The question was which pressure gave Sb (Pm-3m) a change in volume per atom of −8.172 %, within 0.300 %. It was answered with calculations using PET-OMAD-S in UPET. The set of settings at which runs could be made was restricted to 1.5, 3, 4.5 and 6 GPa.

The search began at 3 GPa, which gave −4.579 %. The value was above the target. Since one run gave no direction, a second run followed at 6 GPa, giving −8.195 %. This value was accepted as within the tolerance, which ended the search.